**Finding the pressure that gives PbS (rock salt) a chosen mean nearest-neighbour distance**

We look for the pressure at which PbS (rock salt) has a mean nearest-neighbour distance of 2.9051 Å. A result within 0.0050 Å of this counts as a match. All runs use PBE in GPAW 26.7.0. Only the following settings are open to us for calculations: 0, 1.5, 3 and 6 GPa. Any answer must come from one of these.

The first run, at 3 GPa, gives 2.9497 Å. Let us use what we know from physics. The current value is too high, and pressure usually brings the atoms closer together. That points us toward 6 GPa, and the calculation gives 2.9085 Å. That result lies within the tolerance, and we can stop here. The search took two runs.